### Tuning the band gap of SnPbO3 (cubic perovskite) through the pressure

Which pressure brings the band gap of SnPbO3 (cubic perovskite) to 2.037 eV, give or take 0.030 eV? The answer comes from PBEsol calculations in FLEUR. The data set covers 0, 3, 6 and 9 GPa and no intermediate settings.

A first calculation at 0 GPa yields 1.375 eV. Starting from an end of the range produced a value that was too low, so all remaining candidates lie on one side. Next in line is 3 GPa, with a result of 1.601 eV. A straight line through the last two runs reaches the target at about 8.8 GPa. The nearest available setting is 9 GPa, which gives 2.022 eV. Since this lies within the tolerance of the target, no further runs are needed.